### Finding the biaxial strain in the (0001) plane that gives MgCdSiGeO6 (R3) a chosen band gap

The question: at which biaxial strain in the (0001) plane does the band gap of MgCdSiGeO6 (R3) reach 4.80 eV, within 0.05 eV? Calculations with mBJ in VASP answer it. The geometries come from an earlier relaxation with r2SCAN. Runs are available only at -3, -1.5, 0, +1.5 and +3 %.

The search starts at 0 %, which gives 5.09 eV.

Too high so far. We cannot yet tell which way to move. The second run, at +1.5 %, yields 4.83 eV.

This meets the target within the tolerance. The search took two runs.